Among 12 crystals that contain manganese, the aim was to find one with a Fermi velocity of 3.45 ×10⁵ m/s, within 0.07 ×10⁵ m/s. Each candidate was calculated separately with PBE in the unnamed code.

Before the search, the mean nearest-neighbour distance of each candidate was collected from earlier calculations:

```
candidate   structure  mean nearest-neighbour distance (Å)
TiMn2Mo       Heusler                               2.5763
Ti2MnOs       Heusler                               2.6375
MnPd             R-3m                               2.6981
MnB              Cmcm                               1.9872
MnFe3          P4/mmm                               2.4417
MnNi3      Cu3Au type                               2.5209
MnRu3            Cmmm                               2.5732
TiMnSbAs         P3m1                               2.5984
MnAs        NiAs type                               2.5242
MnNi3          P4/mmm                               2.4945
MnFe2Co          Imm2                               2.4506
MnNi2Ge       Heusler                               2.5142
```

Earlier results showed a trend for crystals that contain manganese: those with a larger mean nearest-neighbour distance mostly had a higher Fermi velocity. This guided which candidate was tried.

For the first candidate, MnNi3 (P4/mmm), the Fermi velocity was 1.98 ×10⁵ m/s.

Since the result was below the target, I moved to a larger mean nearest-neighbour distance and took Ti2MnOs (2.6375 Å). This gave 4.28 ×10⁵ m/s.

A straight line through the last two results put the target at a mean nearest-neighbour distance of about 2.5859 Å. Of the remaining candidates, TiMn2Mo came closest, with 2.5763 Å, and it gave 3.46 ×10⁵ m/s.

Since this was close enough to 3.45 ×10⁵ m/s, this crystal was the one looked for and the search ended after three runs.